Search for the biaxial strain in the (0001) plane that brings the minimum direct gap of La2WO6 (R-3) to 2.99 eV, within 0.02 eV. The values are calculated with PBE in VASP 6.6.1. The set of possible settings is fixed. It consists of -1.5, 0, +1.5 and +3 %.

The first run is at 0 %. It gives 3.11 eV. The result exceeds the target. To find the direction, a second run is made at -1.5 %. Result: 3.27 eV. Draw a straight line through the last two results. It meets the target at roughly +1.1 %. Next run: +1.5 %, giving 2.99 eV. The tolerance is met. The search stops here.